Data on crystals of three elements: selection by volume per atom

Among 8 crystals of three elements, a crystal with a volume per atom of 12.1 Å³, within 0.8 Å³, is sought. Calculations with PBE in the unnamed plane-wave code are carried out for one candidate after another.

Below, the mean atomic mass, already known for every candidate, is listed.

```json
[
  {"candidate": "CoIr3C (P4/mmm)", "mean atomic mass (u)": 129.52},
  {"candidate": "TaNb2N3 (Amm2)", "mean atomic mass (u)": 68.13},
  {"candidate": "GaInO3 (P6_3/mmc)", "mean atomic mass (u)": 46.51},
  {"candidate": "GaAlSb2 (Cm)", "mean atomic mass (u)": 85.06},
  {"candidate": "Zr2TiO6 (P-3m1)", "mean atomic mass (u)": 36.26},
  {"candidate": "La4BiSb (Cmcm)", "mean atomic mass (u)": 147.73},
  {"candidate": "La4Te3N2 (Pnnm)", "mean atomic mass (u)": 107.38},
  {"candidate": "Al2TeC (R3m)", "mean atomic mass (u)": 48.39}
]
```

In the earlier results for crystals of three elements, the volume per atom was mostly larger for crystals whose mean atomic mass is higher. This trend guided the order in which candidates were examined.

The search begins with GaAlSb2, which gives 30.1 Å³. With the result too high, Zr2TiO6 is taken next, as its mean atomic mass of 36.26 u is lower. It gives 10.6 Å³. The straight line through the two latest results indicates a mean atomic mass of about 40.01 u. Among those left, GaInO3, at 46.51 u, is nearest. It yields 12.0 Å³. The target of 12.1 Å³ is matched within the tolerance by this crystal, and the search was closed after three runs.